### HgTe (zinc blende) and share of Te replaced by S: a step-by-step search for a wanted density

Suppose we want the density of HgTe (zinc blende) to be 8.061 g/cm³, within 0.020 g/cm³. At which share of Te replaced by S does this happen? We find out through calculations with PBEsol+D3(BJ), run in the unnamed plane-wave code. Only 0, 25, 50, 75 and 100 % are available as settings for the runs, and any answer must be chosen from among them.

To get started, we calculate at 50 % and obtain 8.100 g/cm³. This is too high, but from a single run we cannot yet tell which way to go, so we make a second run at 0 %. It gives 8.201 g/cm³. If we draw a straight line through the two most recent results, it meets the target near 69 %. We therefore run at 75 %, the closest available setting, and get 7.995 g/cm³. The search stops at this point because the target 8.061 g/cm³ falls between the results of the neighbouring settings 50 % and 75 %, and both lie outside the tolerance. The closer one is 50 %, giving 8.100 g/cm³. Interpolating along a straight line between the two results places the target at about 59 %.